Calculations with PBEsol in VASP 6.6.1 are used to find the biaxial strain in the (111) plane at which AlAs (zinc blende) has a volume per atom of 23.225 Å³, to within 0.070 Å³. No settings other than -2, -1, 0, +1 and +2 % were considered in the runs.

At 0 %, the first run yields 22.921 Å³. The result is too low, and stretching a crystal usually gives it more volume. The next setting is therefore +1 %, for which 23.257 Å³ is obtained. At +1 %, a value of 23.257 Å³ is found, which meets the target. The search required two runs.